For Ag (fcc), the pressure was sought at which the density equals 10.772 g/cm³, within 0.040 g/cm³. The answer was obtained from EAM calculations in LAMMPS. Calculations are restricted to the settings 0, 3, 6 and 9 GPa, and no others can be run.

The search was started at 0 GPa, where 10.472 g/cm³ was obtained. The run so far gave a value that is too low, and pressure raises the density. This points towards 6 GPa, which was run next and gave 11.021 g/cm³. By a linear estimate through the last two runs, about 3.3 GPa would be needed. At 3 GPa, the nearest setting available, 10.759 g/cm³ was obtained. This agrees with the target of 10.772 g/cm³ within the tolerance. In total, three runs were made.